The aim here is to find the share of Ni replaced by Co that gives LaFeNi4 (P-6m2) a lattice parameter c of 3.9635 Å, within 0.0006 Å. I ran the calculations with PET-OMat-S in UPET 0.3.1. The settings are limited to 0, 4.17, 8.33 and 12.5 %, so any run has to use one of them.

I began with a run at 0 % and got 3.9592 Å. The first run, made at the limit of the available settings, produced a value that was too low. All remaining candidates therefore lay on one side of it, and of these I took 4.17 %, which gave 3.9637 Å. Since this lies within the tolerance, no further runs were needed. The search took two runs in total. Interpolating between the runs, I estimate that exactly 3.9635 Å would be reached at about 3.98 %.